We want to find the biaxial strain in the (0001) plane at which SnO2 (P6_3mc) has a mean nearest-neighbour distance of 2.1091 Å, to within 0.0020 Å. The calculations use PBE+D3(BJ) in GPAW. In this set of calculations, runs are possible at 0, +1.5, +3 and +4.5 % and nowhere in between.

The first run, at +4.5 %, gives 2.1489 Å.

The current value is too high. From physics, stretching a crystal usually moves its atoms apart, so the search moves on to +1.5 %. The result is 2.1218 Å.

A straight line through the last two runs reaches the target at about +0.1 %. The nearest available setting is 0 %, and it gives 2.1082 Å.

That is within the tolerance, so the search ends here after three runs.